The question is which of 13 crystals of space group P-6m2 has a density of 3.18 g/cm³, within 0.20 g/cm³. We calculate the density with PBE in the unnamed code, one candidate at a time.

The mean atomic mass of every candidate is known in advance, so here it is.

```
candidate  mean atomic mass (u)
AlO2                         20
Pd                          106
In2SiS                       72
Sc2GeTe2                     84
GaO                          43
Mg5Te2                       54
Au2PtSe4                    129
ZnGe3                        71
GaSi2S2                      38
Be5Sn                        27
ScSn3Se                      96
ZnGe2N3                      42
IrSi2Ge2                     79
```

The choice is guided by earlier results for crystals of space group P-6m2, in which a higher mean atomic mass mostly came with a higher density.

So we try ScSn3Se first, and the density is 6.00 g/cm³.

The result is above the target, so we pick a crystal with a lower mean atomic mass, namely Mg5Te2 at 54 u, and get 3.18 g/cm³.

This is close enough to the target of 3.18 g/cm³, so the search can stop with this crystal.